## Which of the crystals that contain nickel has the wanted maximum zone-centre phonon frequency without LO shift

We search 15 crystals that contain nickel for one with a maximum zone-centre phonon frequency without LO shift of 291.09 cm⁻¹, within 10.00 cm⁻¹. Each candidate is calculated separately with PBE in VASP 6.6.1.

Here is the mean nearest-neighbour distance of each candidate, taken from earlier calculations.

```
candidate     structure  mean nearest-neighbour distance (Å)
GaNi3Hg2         P4/mmm                                2.620
NiSi               Pnma                                2.288
Al2CoNi          I4/mmm                                2.478
AlNiAgRu          F-43m                                2.636
NiRuSi2          Pmn2_1                                2.353
Ni3Pt        Cu3Au type                                2.584
HfNi2       cubic Laves                                2.588
Ni3Pd             Fm-3m                                2.513
TiZn2Ni2Au         P4mm                                2.571
NiAuSnSb           P3m1                                2.670
AlNi          CsCl type                                2.506
Ni2CuIr            Pmmm                                2.568
NiIrSi2          Pmn2_1                                2.369
TiAlCoNi           P4mm                                2.529
AlNiCuW            P4mm                                2.541
```

Among crystals that contain nickel, mean nearest-neighbour distance and maximum zone-centre phonon frequency without LO shift mostly move in opposite directions: a larger mean nearest-neighbour distance tends to mean a lower maximum zone-centre phonon frequency without LO shift. This guides our choice.

We start with NiAuSnSb, which gives 195.90 cm⁻¹. Since the result is too low, the next candidate has a smaller mean nearest-neighbour distance: Ni2CuIr, at 2.568 Å, giving 244.74 cm⁻¹. From the last two results, a straight line gives about 2.471 Å for the mean nearest-neighbour distance. We take Al2CoNi (2.478 Å) and get 356.19 cm⁻¹. A line through the last two points suggests a mean nearest-neighbour distance of roughly 2.531 Å. Among those left, TiAlCoNi is closest at 2.529 Å and gives 367.90 cm⁻¹. For TiAlCoNi, the value moved away from the target. The mean nearest-neighbour distance does not explain everything, so we keep searching. Since the result is too high, the next candidate has a larger mean nearest-neighbour distance: AlNiCuW, at 2.541 Å, giving 300.86 cm⁻¹. That matches 291.09 cm⁻¹. The search ends after five runs.